### Screening point defects in crystals that contain antimony by change in volume per atom

Which of these 11 point defects in crystals that contain antimony has a change in volume per atom of -2.869 %, within 0.200 %? I calculate the change in volume per atom one candidate at a time, with SevenNet-0 in SevenNet. Each candidate's distance to the site's neighbours, taken from earlier calculations, is shown below.

| candidate | crystal structure | defect | mean distance to neighbours (Å) |
|---|---|---|---|
| FeSb3 | Im-3 | Ag-doped, cell of 32 atoms | 2.799 |
| AlGaInBSb4 | Cm | Pb-doped, cell of 32 atoms | 3.014 |
| AlGaInSb3 | Cm | Si-doped, cell of 24 atoms | 2.671 |
| Ga3SbAsP | P3m1 | Se-doped, cell of 24 atoms | 2.550 |
| In5BiSb4 | Imm2 | 12.5% Se | 2.831 |
| Ga3In2SbAs4 | R3m | 16.7% Cd | 2.647 |
| SrHfSb2 | R-3m | Ge-doped, cell of 28 atoms | 2.904 |
| GaIn2Sb3 | P3m1 | Pb-doped, cell of 24 atoms | 2.991 |
| Na6HgSb | P-6m2 | In-doped, cell of 48 atoms | 3.471 |
| FeSb | Cmcm | P-doped, cell of 32 atoms | 2.204 |
| Al5SbAs3P | R3m | C-doped, cell of 40 atoms | 2.036 |

For point defects in crystals that contain antimony, I know from earlier results that the change in volume per atom is mostly larger when the distance to the site's neighbours is larger. I pick candidates accordingly. The first calculation, for Pb-doped GaIn2Sb3, gives 1.440 %. Too high. Moving to a smaller distance to the site's neighbours, the next choice is C-doped Al5SbAs3P (2.036 Å), which yields -2.889 %. This is the crystal I was looking for.